At what strain along [11-20] under uniaxial stress does the mean nearest-neighbour distance of SiGe9 (R3m) come to 2.4292 Å, within 0.0010 Å? I answered this with Tersoff calculations in LAMMPS 22 Jul 2025. The calculations were limited to the settings -2, -1, 0, +1 and +2 %. Any answer therefore refers to one of these values rather than to a point in between.

The search began with a run at +2 %, giving 2.4344 Å. It is known that stretching a crystal usually moves its atoms apart. As the result up to this point was too high, this pointed towards +1 %, which gave 2.4336 Å.

This is closer but still short of the target, so I moved further in the same direction to 0 %, which gives 2.4327 Å. The value moved towards the target without reaching it, so -1 % was tried next and gives 2.4254 Å. The search found no setting within the tolerance. The results for -1 % and 0 %, which are neighbours, lie on either side of the target of 2.4292 Å. Of these, 0 % is closer, with 2.4327 Å. By linear interpolation, the target would be reached at about -0.5 %.